**Searching among crystals with the half-Heusler structure for a target electron–phonon coupling constant**

Which of 9 crystals with the half-Heusler structure has an electron–phonon coupling constant of 0.418, within 0.007? The electron–phonon coupling constant is calculated for one candidate at a time with PBEsol in the unnamed plane-wave code. The Drude plasma energy of each candidate is known from earlier calculations and is listed in the following table.

```
candidate	Drude plasma energy (eV)
PtRhSi	7.06
MgAuSn	6.61
InCuAg	8.79
MgCuSn	7.03
CuAgSn	8.32
InAgAu	8.06
MgAgSn	6.68
InNiSb	5.28
InCuSn	7.84
```

Among crystals with the half-Heusler structure, a higher Drude plasma energy has mostly gone together with a larger electron–phonon coupling constant in earlier results, and the choice of candidates is guided by this.

The first candidate is MgAgSn, with an electron–phonon coupling constant of 0.301.

The result lies below the target. Moving to a higher Drude plasma energy, we calculate MgCuSn (Drude plasma energy 7.03 eV) and find 0.258.

With MgCuSn, the value moves away from the target rather than toward it, showing that the Drude plasma energy is not the only factor. The search goes on. With the result below the target, we continue with InCuSn, whose Drude plasma energy is higher at 7.84 eV. It gives 0.416.

The search thus ends with this crystal, which meets the target within the tolerance.